Searching over the share of P replaced by As for a wanted band gap of SiP2O7 (P2_1/c)

For SiP2O7 (P2_1/c), we want to find the share of P replaced by As at which the band gap comes to 5.7 eV, within 0.2 eV. We answer this with calculations using HSE06 in VASP 6.6.1. These calculations did not relax the structures themselves. The structures had already been relaxed with PBEsol. We cannot choose any setting we like here. The only ones we can run are 0, 25, 50, 75 and 100 %.

The first run, at 50 %, gives 5.2 eV.

This is too low. From one run alone we cannot tell which way to move, so a second run is made at 0 %. It gives 7.3 eV.

Since the target is between what we found at 0 % and at 50 %, we next run at 25 %, which sits between these settings. The result is 5.8 eV.

We have reached 5.7 eV within the tolerance, and the search ends here.